Determination of the biaxial strain in the (100) plane that gave WGe2 (I4/mmm) the wanted density

Calculations with PBE in CP2K 2026.2 were run to find the biaxial strain in the (100) plane that brought the density of WGe2 (I4/mmm) to 11.64 g/cm³ within 0.01 g/cm³. Runs were possible only at -0.5, 0, +0.5 and +1 %.

A first calculation at 0 % returned 11.72 g/cm³. Because stretching a crystal usually lowers its density, and because the value so far was too high, the search continued with +1 %. This run gave 11.56 g/cm³. A straight line through the last two runs reached the target at about +0.50 %. The nearest available setting was +0.5 %, which gave 11.64 g/cm³. The result met the target of 11.64 g/cm³ within the tolerance, so no further runs were made.